Question: at what biaxial strain in the (010) plane is the volume per atom of Zr2Hf4C3N3 (Cm) equal to 12.413 Å³, within 0.040 Å³? Method: MACE-MPA-0 calculations with MACE. Only the settings -2.4, -1.2, 0, +1.2 and +2.4 % are available for runs.

We start at 0 % and get 12.221 Å³. The current value is too low. Since stretching a crystal usually gives it more volume, we choose +2.4 %, and the result is 12.644 Å³. From the last two runs, a linear estimate puts the target at about +1.1 %. At +1.2 %, the nearest available setting, the result is 12.428 Å³. This meets the target within the tolerance, and the search ends.